## Finding the strain along [0001] under uniaxial stress at which AlInSbN (P3m1) reaches a target mean nearest-neighbour distance

The aim is to find the strain along [0001] under uniaxial stress at which AlInSbN (P3m1) has a mean nearest-neighbour distance of 2.1724 Å, to within 0.0005 Å. The runs use PET-OMat-S in UPET. Keep in mind that runs are restricted to -2, -1, 0, +1 and +2 %.

At 0 %, the result is 2.1752 Å. The value so far is too high. Since stretching a crystal usually moves its atoms apart, the next setting to try is -1 %. It gives 2.1724 Å. Close enough to the target of 2.1724 Å. The search ends after two runs.